We want to find the pressure at which Mg2Cd2TeS3 (Pmmm) has a density of 5.095 g/cm³, give or take 0.020 g/cm³. The runs use r2SCAN in GPAW. You can choose from 0, 2, 4 and 8 GPa. Other settings cannot be run.

Running at 0 GPa first, we obtain 4.854 g/cm³. Running 2 GPa next gives 4.984 g/cm³. This setting was chosen because the value was too low and pressure raises the density. The last two results, joined by a straight line, point to about 3.7 GPa. Running at the nearest available setting, 4 GPa, gives 5.103 g/cm³. So 4 GPa is the setting we were looking for, with a value of 5.103 g/cm³, found in three runs.